Searching crystals that contain calcium for a wanted band gap

Target: a band gap of 11.98 eV, within 0.40 eV, among 11 crystals that contain calcium. Calculations are DD-PBE0 in VASP, one candidate per run. Before these runs, the structures were relaxed with HSE06.

For each candidate I already have the mean atomic mass:

```
candidate           mean atomic mass (u)
BaSr2CaSb2O (I4mm)                  87.5
CaPb2O5 (C2/c)                      66.8
BaSrCa2Sb2O (Imm2)                  80.7
BaCa3Sb2O (I4mm)                    73.9
CaMgGaAgSe4 (I-4)                   69.7
Ca2GaAgSe4 (I-42m)                  71.7
CaSi2O5 (C2/c)                      22.0
CaSn2O5 (C2/c)                      44.7
CaF2 (fluorite)                     26.0
SrCaF4 (P4/nmm)                     33.9
SrCaF4 (P4/mmm)                     33.9
```

For crystals that contain calcium, earlier results suggest that when the mean atomic mass is higher, the band gap is mostly smaller. That guides my next pick.

I started with BaSr2CaSb2O and got 1.60 eV.

That falls short, so I went to a lower mean atomic mass with SrCaF4 (P4/nmm) (33.9 u): 12.23 eV.

This is within tolerance, so the search ends here after two runs.